The change in volume per atom of CsPbI2Cl (Pmmm) as a function of pressure

Calculations with PBE, performed in Quantum ESPRESSO 7.5, are used to determine the pressure at which the change in volume per atom of CsPbI2Cl (Pmmm) equals -10.1 % to within 0.5 %. Calculations are available only at the following settings: 1, 2, 3 and 4 GPa.

The initial setting is 1 GPa. This gives -5.8 %.

The initial calculation was made at an extreme setting and produced a value above the target. This leaves only settings on one side, and the search proceeds to 2 GPa, for which the result is -10.2 %. This agrees with the target of -10.1 % within the tolerance, and the search ends after two runs.